This search looked for the strain along [1-100] under uniaxial stress at which Ga2In2Se3S (P3m1) had a minimum direct gap of 0.319 eV, within 0.005 eV. All runs used PBE+D3(BJ) in the unnamed plane-wave code. Runs could be carried out only at 0, +0.5, +1 and +1.5 %.

The first run, at 0 %, gave 0.411 eV. The first result, obtained at the end of the available range, was too high. Only one direction was left to search, and +0.5 % was tried next. It gave 0.380 eV.

The last two runs, joined by a straight line, pointed to about +1.48 %. The next run was therefore made at +1.5 %, the nearest available setting, and gave 0.319 eV. With this result inside the tolerance, the search was complete after three runs.